ZnO (zinc blende): share of Zn replaced by Mg required for a specified bulk modulus

The bulk modulus of ZnO (zinc blende) depends on the share of Zn replaced by Mg, and rigid-ion Morse runs in LAMMPS 22 Jul 2025 are used to find where it reaches 152 GPa, within 2 GPa. Only the settings 0, 25, 50, 75 and 100 % are supported for runs.

The search starts at 100 %, where the result is 121 GPa. Only settings on one side of the first run remain, since that run sat at the end of the range and fell below the target. Running 50 % gives 136 GPa. The last step went the right way but not far enough. The next run goes further, to 25 %, and gives 143 GPa. The last step was in the right direction but short of the target. The run at 0 % yields 152 GPa. The target of 152 GPa is met within the tolerance after four runs.